Tuning the mean nearest-neighbour distance of CdSnO2 (P4mm) through the pressure

To find the pressure at which CdSnO2 (P4mm) attains a mean nearest-neighbour distance of 2.1774 Å, within 0.0009 Å, we performed a series of r2SCAN+D3(BJ) calculations with VASP 6.6.1. Since runs are possible only at 0, 1, 2 and 3 GPa, the answer is restricted to these values.

We began at 0 GPa, where the calculation yields 2.1852 Å.

It is known that pressure usually brings the atoms closer together. As the current result was too high, this pointed to 2 GPa as the next setting, and the run there gave 2.1749 Å.

As the target is bracketed by 0 GPa and 2 GPa, we next calculated at 1 GPa, which lies between them, and found 2.1795 Å.

Between the neighbouring settings 1 GPa and 2 GPa the result passes the target of 2.1774 Å, yet neither setting gives a value within the tolerance, so the search concluded without a match. The nearer result belongs to 1 GPa (2.1795 Å), and interpolating linearly suggests the target would be met at about 1.5 GPa.